At which biaxial strain in the (001) plane does the minimum direct gap of Ba2SnO4 (I4/mmm) come to 3.739 eV, within 0.010 eV? This was answered with r2SCAN calculations in the unnamed code. Runs were possible only at -1.6, -0.8, 0, +0.8 and +1.6 %.

A first calculation at 0 % returned 3.793 eV. Too high, but one point did not fix the direction. A second run at -1.6 % gave 3.899 eV. From a straight line through the last two points, the target lay at about +0.82 %. A run at the nearest available setting, +0.8 %, returned 3.739 eV. That met the target of 3.739 eV within the tolerance, which closed the search.

The table below records every run from this study in the order it was carried out.

```
strain (%)  minimum direct gap (eV)
0                             3.793
-1.6                          3.899
0.8                           3.739
```